Calculations with PBEsol in Quantum ESPRESSO 7.5 were run on one candidate at a time to find which of 13 crystals of space group Cmm2 had a formation energy of -2.73 eV/atom, within 0.10 eV/atom.

For each candidate, volume per atom was available from earlier calculations and is shown here.

| candidate | volume per atom (Å³) |
|---|---|
| CdHg3Te2S2 | 29.7 |
| Si5Sn2Pb | 25.4 |
| AlGa3P2N2 | 15.2 |
| Zr2TiSiO8 | 10.8 |
| ZrCo5IrGe6 | 13.2 |
| TiNbV2O8 | 10.4 |
| ZrCo5PtGe6 | 13.3 |
| TaNbMo2 | 16.3 |
| ZrCo5RuGe6 | 13.1 |
| RhWMo2O8 | 10.9 |
| AlGa3As2N2 | 16.2 |
| AlGa3Sb2N2 | 18.4 |
| TiIrW2O8 | 10.9 |

Among crystals of space group Cmm2, a larger volume per atom had mostly gone with a higher formation energy in earlier results, and the choice was guided by this.

For the first candidate, ZrCo5PtGe6, the calculated formation energy was -0.38 eV/atom.

The result was above the target, so the next candidate had a smaller volume per atom. This was TiNbV2O8 (10.4 Å³), which gave -2.69 eV/atom.

This crystal was within the tolerance of the target, and the search ended after two runs.